Finding the strain along [001] under uniaxial stress that gives Na2Cu2TeO6 (C2/m) a chosen volume per atom

The question is which strain along [001] under uniaxial stress gives Na2Cu2TeO6 (C2/m) a volume per atom of 12.493 Å³, with a tolerance of 0.007 Å³. Runs with PBEsol in the unnamed code settle it. Our calculations admit no settings other than 0, +0.5, +1 and +1.5 %.

At 0 %, the starting point, the calculation yields 12.404 Å³.

So far the value is too low. Given that stretching a crystal usually gives it more volume, the search turns to +1 %, where the calculation yields 12.496 Å³. This meets the target 12.493 Å³ within the tolerance and ends the search after two runs.